We search 11 films with (010) faces that contain nitrogen for a work function of 4.406 eV within 0.080 eV, calculating each candidate separately with PBE in the unnamed plane-wave code. Each candidate already has a mean nearest-neighbour distance from earlier calculations. The table collects these values.

```
candidate       crystal structure    film  mean nearest-neighbour distance (Å)
ZrHfNbN3(010)                Imm2   9.0 Å                               2.2040
Ni3RuN(010)                  C2/m   5.9 Å                               1.8336
Zr3TiN2(010)                 Amm2  15.4 Å                               2.1821
Y2Sc3AlN6(010)               C2/m   4.9 Å                               2.1691
GaInN2(010)                  R-3m   9.5 Å                               2.0416
Ta6CN5(010)                  Amm2   4.6 Å                               2.0180
ZrTi7N4(010)                 Amm2   7.0 Å                               2.0448
Nb2CN(010)                   C2/m   7.9 Å                               2.1155
Hf2TiCN2(010)                Imm2   9.0 Å                               2.1523
HfNbN2(010)                  C2/m   7.7 Å                               2.1260
Ti3WCN(010)                  Imm2   8.6 Å                               2.0545
```

For films with (010) faces that contain nitrogen, earlier results link a larger mean nearest-neighbour distance to a smaller work function in most cases, and the choice of the next candidate follows this trend. We start with Ti3WCN(010), whose work function comes out as 3.712 eV. That is too low, so the next candidate has a smaller mean nearest-neighbour distance: Ta6CN5(010), at 2.0180 Å. It gives 4.428 eV. This crystal meets the target, and the search ends.